Goal: find the share of S replaced by Se at which the band gap of SnS2 (R-3m) is 1.072 eV, give or take 0.040 eV. The calculations are done with r2SCAN+D3(BJ) in GPAW. Runs can only be done at the following settings: 0, 33.3, 66.7, 91.7 and 100 %.

At 91.7 %, the first calculation gives 0.956 eV. That falls short of the target. To see which way to go we need a second run, at 100 %, and it gives 0.906 eV. A straight line through the last two runs reaches the target at about 72.4 %. The nearest available setting is 66.7 %, which gives 0.981 eV. From a straight line through the last two points, the target should be at roughly 26.3 %. At 33.3 %, the nearest setting, we get 1.099 eV. This is close enough to 1.072 eV: 33.3 % gives 1.099 eV. That makes four runs altogether.